### A crystal among crystals that contain arsenic with the target transverse speed of sound

My goal was to find, among 14 crystals that contain arsenic, one whose transverse speed of sound comes to 3.2 km/s within 0.1 km/s. I ran PBEsol calculations in the unnamed code for one candidate at a time. The table below lists the mean nearest-neighbour distance of each candidate, which I took from earlier calculations.

```
candidate            mean nearest-neighbour distance (Å)
In3AgAs2Se2 (P-4m2)                                 2.62
GaInAsP (Pm)                                        2.46
NaZnAs (P4/nmm)                                     2.73
Ga2InSbAs2 (P3m1)                                   2.54
Ga3SbAsP (Imm2)                                     2.46
Ga2InAs3 (I-4m2)                                    2.49
Al3GaCd4As4S4 (R3m)                                 2.40
In6AsN5 (P31m)                                      2.19
Ac4AsPH4Br2 (C2/m)                                  2.69
Ga6SbAsP4 (Cm)                                      2.38
Al2CuAsS2 (I-4m2)                                   2.31
Ga5AsP4 (R3m)                                       2.36
In4AsP3 (Amm2)                                      2.56
GaAlAs2 (P3m1)                                      2.45
```

Earlier results for crystals that contain arsenic show that those with a larger mean nearest-neighbour distance mostly have a lower transverse speed of sound, so I used that to guide my choice.

The first candidate was GaInAsP. Its transverse speed of sound is 2.7 km/s. As the last result was too low, the search moved to a smaller mean nearest-neighbour distance and took Ga5AsP4 (2.36 Å), giving 3.4 km/s. From a linear estimate based on the last two results, the target should be near a mean nearest-neighbour distance of 2.39 Å. The closest remaining candidate is Al3GaCd4As4S4, at 2.40 Å, which gave 2.5 km/s. Following a straight line through the last two results, the target lies at a mean nearest-neighbour distance of about 2.37 Å. The nearest crystal left is Ga6SbAsP4 (2.38 Å), and its result was 3.1 km/s. So this is the crystal I was looking for, and I stopped after four runs.